For MgS (rock salt), the pressure is sought at which a minimum direct gap of 3.82 eV is obtained, with a tolerance of 0.06 eV. All runs were carried out with PBE in CP2K. Only the settings 0, 5, 10 and 15 GPa could be sampled in the runs.

The first calculation, at 0 GPa, gives 3.31 eV.

Since the value at the extreme setting used first was too low, the search was continued on the only remaining side, with 10 GPa. A value of 4.21 eV was obtained.

A straight line through the last two results reaches the target at about 5.7 GPa. The nearest available setting, 5 GPa, gives 3.79 eV.

The result therefore agrees with the target of 3.82 eV within the tolerance, so no further runs were made. In total, three runs were required.